# Finding the right elastic constant C13 among crystals of space group R-3m

Among 12 crystals of space group R-3m, one was sought with an elastic constant C13 of 178 GPa, within 7 GPa. The PET-OMAD-S calculations, run in UPET, took one candidate at a time.

Below are the candidates together with their volume per atom, as found in earlier calculations.

| candidate | volume per atom (Å³) |
|---|---|
| RbLaCl4 | 31.0 |
| RbBiS2 | 28.0 |
| Mg3In2 | 23.0 |
| ZrTiN2 | 10.5 |
| RbLaS2 | 29.7 |
| RbLaSe2 | 33.2 |
| Ag2Bi | 21.5 |
| Cd6As3P | 24.9 |
| ZrVN2 | 10.1 |
| RbLaO2 | 19.2 |
| Sc8AlInN10 | 11.0 |
| Ba2CuBrO2 | 25.5 |

This rule held for crystals of space group R-3m in earlier results: those with a larger volume per atom mostly had a lower elastic constant C13. It shaped the order of the search.

The search began with RbLaO2, which gave 12 GPa. The result fell short, so a crystal with a smaller volume per atom came next. ZrVN2, at 10.1 Å³, gave 209 GPa. Joining the last two results with a straight line suggested a volume per atom near 11.5 Å³. Sc8AlInN10, at 11.0 Å³, was the nearest remaining choice and gave 88 GPa. That was too low, so the next candidate had a smaller volume per atom: ZrTiN2, with 10.5 Å³. It gave 181 GPa. That was close enough to 178 GPa, so this crystal was the one the search had been looking for. It took four runs.